I wanted to find which of 11 crystals that contain nitrogen has an effective electron mass of 0.37 mₑ, within 0.01 mₑ, calculating the effective electron mass for one candidate at a time with revPBE in Quantum ESPRESSO. All structures used here had first been relaxed with PBEsol.

Earlier calculations provide the band gap for all candidates. I list them here.

| candidate | band gap (eV) |
|---|---|
| YGa5N6 (Cm) | 1.740 |
| YSc2InN4 (I4/mmm) | 0.706 |
| B6PN5 (R3) | 3.716 |
| Al2InB2N5 (R3m) | 0.993 |
| Al2GaB2N5 (R3m) | 2.762 |
| SiGe5N8 (R-3m) | 2.324 |
| Ga5InN6 (Cm) | 1.363 |
| LiPN2 (I-42d) | 3.924 |
| AlGaB2N4 (P3m1) | 2.968 |
| YAl2GaN4 (P-42m) | 1.965 |
| ScN (P6_3/mmc) | 0.466 |

Earlier results for crystals that contain nitrogen link the two properties: a larger band gap mostly means a larger effective electron mass. I pick the candidate accordingly.

I started with Al2GaB2N5 and obtained 0.41 mₑ.

To bring the value down, I picked SiGe5N8, with a smaller band gap (2.324 eV), and got 0.40 mₑ.

Linear estimate: band gap of about 1.010 eV. Nearest remaining candidate: Al2InB2N5, 0.993 eV. Result: 0.48 mₑ.

Against the rule of thumb, Al2InB2N5 moved away from the target. Since the band gap does not decide everything, I carried on. To bring the value down, I picked ScN, with a smaller band gap (0.466 eV), and got 0.36 mₑ.

This crystal is the one I was looking for.